Out of 12 crystals that contain aluminium, which one has a minimum direct gap of 1.36 eV, to within 0.10 eV? I calculated the candidates one by one with PBEsol in GPAW 26.7.0.

For each candidate we already have the volume per atom from earlier calculations:

```
candidate          volume per atom (Å³)
AlB2N3 (Cm)                         8.7
Al4Sb3P (P-43m)                    26.7
LaAl2BiO6 (Fm-3m)                  10.7
LuScAl2O6 (I-42m)                   9.6
AlAgSe2 (I-42d)                    24.1
Al2GaInSb4 (Pm)                    30.2
Na3AlGeSe (Ima2)                   24.7
Al2InN3 (Cmc2_1)                   11.9
Al4As3P (I-42m)                    22.3
Al3BAs4 (Amm2)                     20.5
CsAlO2 (Fd-3m)                     16.9
Al3In5AsP7 (Cm)                    23.7
```

In crystals that contain aluminium, the volume per atom and minimum direct gap have tended to move in opposite directions in earlier results: a larger volume per atom mostly means a smaller minimum direct gap. That guides the search.

For the first calculation I took Al4Sb3P. The result is 0.88 eV. Since the result is too low, I moved to a crystal with a smaller volume per atom, namely Al3In5AsP7 (23.7 Å³), which gives 1.19 eV. The linear estimate from the last two results is a volume per atom of roughly 22.1 Å³. Al4As3P, with 22.3 Å³, is the closest of those left, and its result is 1.34 eV. That is within tolerance, so this crystal is the answer to the search.